For Hf6C5 (C2/m), we are looking for the biaxial strain in the (001) plane that gives a density of 12.51 g/cm³ within 0.02 g/cm³. Each run is a PBEsol calculation in VASP. The available settings are 0, +0.8, +1.6 and +2.4 %, and nothing in between can be run.

Starting from 0 %, we get 12.80 g/cm³.

Our current value is too high, and stretching a crystal usually lowers its density. That tells us which side to search, so the next setting was +0.8 %, giving 12.65 g/cm³.

Following a straight line through the last two runs, the target should be near +1.55 %. At +1.6 %, the nearest setting available, we get 12.51 g/cm³.

That result falls inside the tolerance, which completes the search.

Here are all the runs so far, in the order they were made.

```
strain (%)  density (g/cm³)
0                     12.80
0.8                   12.65
1.6                   12.51
```